We search for the strain along [100] under uniaxial stress that brings the volume per atom of Cu2SiS3 (Cmc2_1) to 17.69 Å³. The tolerance is 0.02 Å³. All runs use HSE06 in the unnamed plane-wave code. The runs are limited to -2, -1, 0, +1 and +2 %.

At 0 %, the first run yields 17.86 Å³. So far the result is too high. Since stretching a crystal usually gives it more volume, the next run uses −2 %. The result is 17.70 Å³. This result meets the target. The search stops after two runs.